Our task is to find, among 10 crystals that contain palladium, a crystal whose mean nearest-neighbour distance is 2.708 Å, within 0.009 Å. Each candidate is calculated in turn with EAM, using LAMMPS 22 Jul 2025. We start from the mean atomic mass of the candidates, known in advance and given in the following table.

| candidate | mean atomic mass (u) |
|---|---|
| CoPdPt (P3m1) | 120.1 |
| Co2Pd (Immm) | 74.8 |
| PdPt2 (P6_3/mmc) | 165.5 |
| AuPd2 (CdI2 type) | 136.6 |
| Pd5Mo (P-62m) | 104.7 |
| AuPd (P2/m) | 151.7 |
| Fe2Co2Ni3Pd (Pmm2) | 64.0 |
| CoNi3Pd4 (R3m) | 82.6 |
| Co2PdPt (Cmmm) | 104.8 |
| Fe2CoPd (Pmmm) | 69.3 |

We let earlier results for crystals that contain palladium guide the choice. In those, a higher mean atomic mass mostly came with a larger mean nearest-neighbour distance. The first candidate is Fe2CoPd, and its mean nearest-neighbour distance comes out as 2.539 Å. We fall short of the target, so the next candidate is AuPd2, with a higher mean atomic mass of 136.6 u. Its result is 2.775 Å. The last two results, joined by a straight line, reach the target at a mean atomic mass of roughly 117.5 u. CoPdPt, with 120.1 u, is the nearest candidate left, and its result is 2.613 Å. The search stops here without finding the crystal. The rule we followed, together with what we have computed, points to a mean atomic mass between 120.1 u and 136.6 u, but no candidate left to try has a value there. Of the crystals examined, AuPd2 came nearest, with 2.775 Å.